At what biaxial strain in the (001) plane does MgGa4CdO8 (F-43m) reach an in-plane stress of −3.027 GPa, to within 0.300 GPa? To find out, we run SevenNet-0+D3(BJ) calculations in SevenNet at several settings. Only the following settings are available for runs: -2, -1, +1 and +2 %.

At +2 %, the first calculation comes out at 2.705 GPa. Running −1 % next gives −1.504 GPa. This setting was chosen because the value was too high and more stretching needs more tensile stress. Drawing a straight line through the last two points puts the target near −2.1 %. We run at −2 %, the closest setting we can use, and get −3.073 GPa. This meets the target within the tolerance. The search took three runs in total.

The runs described above are collected below in the order they were made.

```
strain (%)  in-plane stress (GPa)
2                           2.705
−1                         −1.504
−2                         −3.073
```